Which share of Si replaced by Ge gives Si2N2O (Cmc2_1) a band gap of 3.1 eV, within 0.1 eV? Runs with PBE in Quantum ESPRESSO 7.5 settle it. Calculations can be done at 0, 25, 50, 75 and 100 % and at no other setting.

A run at 100 % yields 2.6 eV. Starting at the extreme setting left a value that is too low. Every remaining setting lies on one side. The next run uses 50 % and gives 3.6 eV. By a straight line through the last two points, the target lies at about 75 %. 75 % is the nearest setting and gives 3.1 eV. That result is close enough to 3.1 eV. The search stops after three runs.